Target: a band gap of 0.92 eV for NbSi2BiO8 (I-4m2), within 0.01 eV, reached by adjusting the strain along [001] under uniaxial stress. Each run is a PBE calculation in VASP 6.6.1. No settings other than 0, +0.75, +1.5 and +2.25 % are available for runs.

First, 0 % is tried, giving 1.09 eV. The result from the first run, made at one end of the settings, is too high. The search is thus confined to one side, and +1.5 % follows. The value obtained is 0.98 eV. A linear estimate from the last two runs puts the target near +2.32 %. The closest setting available is +2.25 %, which gives 0.92 eV. This result lies within the tolerance, so no further runs are needed. Total: three runs.